Using MACE-MPA-0 in MACE 0.3.16, we calculate the mean nearest-neighbour distance of 12 crystals of space group P2_1/c one by one until a value of 1.91 Å, within 0.03 Å, is found. Below, each candidate is listed with its known mean atomic mass.

```json
[
  {"candidate": "CaMg2WO6", "mean atomic mass (u)": 36.9},
  {"candidate": "TiVO4", "mean atomic mass (u)": 27.1},
  {"candidate": "TiSnPb2O6", "mean atomic mass (u)": 67.7},
  {"candidate": "Rb2SnI6", "mean atomic mass (u)": 116.8},
  {"candidate": "HfVSe4", "mean atomic mass (u)": 90.9},
  {"candidate": "BaBiO3", "mean atomic mass (u)": 78.9},
  {"candidate": "Ni2SiGe", "mean atomic mass (u)": 54.5},
  {"candidate": "TiO2", "mean atomic mass (u)": 26.6},
  {"candidate": "IrBi2", "mean atomic mass (u)": 203.4},
  {"candidate": "ZnGeN2", "mean atomic mass (u)": 41.5},
  {"candidate": "YTaO4", "mean atomic mass (u)": 55.6},
  {"candidate": "Zn3P2O8", "mean atomic mass (u)": 29.7}
]
```

Among crystals of space group P2_1/c, a higher mean atomic mass mostly goes with a larger mean nearest-neighbour distance, according to earlier results. The search uses this trend.

As the first candidate, TiVO4 has a mean nearest-neighbour distance of 1.95 Å. To lower the result, we select TiO2, with a lower mean atomic mass of 26.6 u. Its value is 1.92 Å. This crystal meets the target, and no further candidates are examined.